This search asks which of 12 crystals that contain tellurium reaches a mean nearest-neighbour distance of 2.803 Å, within 0.020 Å. The mean nearest-neighbour distance is computed for a single candidate at each step, with HSE06 in the unnamed code. Here are the candidates together with their known mean atomic mass.

```
candidate,mean atomic mass (u)
Bi4TeSO4 (Cmmm),106.0
AlAgTe2 (I-42d),97.5
AgInTe2 (C2/m),119.5
Mg2Cd3Te5 (I-4m2),102.4
La4TeSO4 (Cmmm),77.9
ZnCuAgSiTe4 (I-4),96.9
Li2Al3AgTe6 (P31m),80.7
ZnInAsTe (R3m),95.7
Li2HgPbTe4 (I-42m),116.5
LaBiTeO2 (I4mm),101.5
Pb6Te3Se2S (Pmm2),151.3
GeSn4Te5 (I4),118.5
```

Earlier results give us a hint for crystals that contain tellurium. Those whose mean atomic mass is higher mostly have a mean nearest-neighbour distance that is larger, so we pick candidates with that in mind. For Pb6Te3Se2S, the first candidate, we obtain 3.062 Å. That is too high, so the next candidate should have a lower mean atomic mass: AgInTe2, with 119.5 u. It gives 2.955 Å. Too high. We move to Mg2Cd3Te5, whose mean atomic mass is lower at 102.4 u, and get 2.816 Å. This is close enough, so the search ends with this crystal after three runs.